Screening crystals of space group R3m by maximum atomic spin moment

Which of 10 crystals of space group R3m has a maximum atomic spin moment of 3.72 μB, within 0.10 μB? The maximum atomic spin moment is calculated with PBE in FLEUR MaX-R8.1 for one candidate at a time.

The table below summarises the density of states near the Fermi level of the candidates, known from earlier calculations.

| candidate | DOS within 0.2 eV of the Fermi level (states/eV per atom) |
|---|---|
| HfTi2Cr2N5 | 0.358 |
| RuBiO3 | 0.518 |
| Mn2CoCuSb2 | 0.283 |
| ZrTi2Cr2N5 | 0.360 |
| CoCuAg2 | 0.709 |
| AlCoAg | 0.668 |
| Mn2NiCuSb2 | 0.343 |
| Co2Cu2Ag | 0.915 |
| CrTlS2 | 0.394 |
| Mn2FeCuSb2 | 0.432 |

For crystals of space group R3m, earlier results indicate that the maximum atomic spin moment is mostly smaller where the density of states near the Fermi level is higher. The search uses this as a guide.

To begin with, Co2Cu2Ag is calculated and yields 1.77 μB.

Since the result is too low, the next candidate has a lower density of states near the Fermi level. This is RuBiO3, at 0.518 states/eV per atom, and it gives 0.60 μB.

With RuBiO3, the result moved further from the target, against the guide, so the density of states near the Fermi level alone does not settle the matter. The search goes on. With the result below the target, Mn2CoCuSb2 is chosen for its lower density of states near the Fermi level of 0.283 states/eV per atom. It gives 3.68 μB.

Since this is within the tolerance of the target value, this crystal is the one that was looked for, found after three runs.